Finding the biaxial strain in the (111) plane that gives Cu3Pd (Cu3Au type) a set density

Target: a density of 10.11 g/cm³ for Cu3Pd (Cu3Au type), within 0.02 g/cm³. Calculations with MEAM in LAMMPS 22 Jul 2025 search over biaxial strain in the (111) plane. Runs can be made at -1, 0, +1 and +2 % and at no other settings.

Starting at +2 % gives 10.01 g/cm³. The current value is too low. As stretching a crystal usually lowers its density, the search steps to +1 % and obtains 10.12 g/cm³. The result lies within tolerance, and the search is complete after two runs.